Target: an electron affinity of 4.265 eV, within 0.040 eV. The candidates are 8 films that contain tellurium. Their electron affinity is calculated one by one with PBEsol+D3 in SIESTA. The mean nearest-neighbour distance of every candidate is known from earlier calculations. It is listed below.

```
candidate,crystal structure,film,mean nearest-neighbour distance (Å)
Zn3Te2Se(11-20),P3m1,4.3 Å,2.503
CdTe(110),zinc blende,18.4 Å,2.774
HgTe(10-10),wurtzite,16.0 Å,2.777
HgCdTe2(100),Pmn2_1,9.2 Å,2.767
Hg5TeSe4(100),I-4m2,8.8 Å,2.631
Zn2TeSe(10-10),–,"7 Å, Se at the surface",2.459
ZnHg2Te3(010),Imm2,13.8 Å,2.693
ZnTe(10-10),–,"7 Å, Te at the surface",2.581
```

The candidates are films that contain tellurium. For such films that contain tellurium, earlier results link a larger mean nearest-neighbour distance with a larger electron affinity in most cases. The choice relies on this link.

The first candidate is ZnHg2Te3(010). Its electron affinity comes out at 4.177 eV. The value falls short. A larger mean nearest-neighbour distance should help. HgCdTe2(100) has 2.767 Å and gives 3.652 eV. For HgCdTe2(100), the value went the wrong way. The rule of thumb failed here. The mean nearest-neighbour distance alone does not decide. The search continues. Since the target is undershot, the next candidate is HgTe(10-10), whose mean nearest-neighbour distance is larger at 2.777 Å, and it returns 4.253 eV. It matches the target of 4.265 eV. The search stops after three runs.